We determine the biaxial strain in the (001) plane at which Sr2MgCd3Bi2Sb2 (Cm) has a density of 6.312 g/cm³. The tolerance is 0.010 g/cm³. Calculations use r2SCAN as implemented in the unnamed code. Calculations are available only at -1.6, -0.8, 0, +0.8 and +1.6 %.

The first run, at -1.6 %, gives 6.426 g/cm³. The result to date is too high. The next step follows from the fact that stretching a crystal usually lowers its density. Setting 0 % gives 6.309 g/cm³. With this result inside the tolerance, the search stops.